This section looks for a crystal among 15 crystals of space group P4mm whose formation energy is -3.2265 eV/atom, give or take 0.1000 eV/atom. Candidates are calculated one by one with PBE in Quantum ESPRESSO. Below we list the mean atomic mass, which is already available for all candidates.

| candidate | mean atomic mass (u) |
|---|---|
| Al3CoNiPt | 66 |
| Ti2SnPbO6 | 52 |
| K2BrCl | 48 |
| NbCr2MoN2 | 53 |
| Ba3SrSc2Nb2O12 | 48 |
| NiRuSiGe | 65 |
| IrRuSiGe | 99 |
| ZnNiRuSn | 86 |
| CsTlHBr | 105 |
| ZrInCoAu | 115 |
| Ca2ZrHfO6 | 45 |
| Hf2CdAg | 144 |
| RbNbO3 | 45 |
| MnFe2CoNi8 | 58 |
| NaSn2BiO6 | 57 |

Earlier results for crystals of space group P4mm show that those with a higher mean atomic mass mostly have a higher formation energy, which helps guide the choice here.

The search opens with IrRuSiGe, and its formation energy is -0.2965 eV/atom. That is too high, so we turn to a crystal with a lower mean atomic mass: Ca2ZrHfO6, whose mean atomic mass is 45 u. It gives -3.2072 eV/atom. This is the crystal we were looking for, so the search stops here.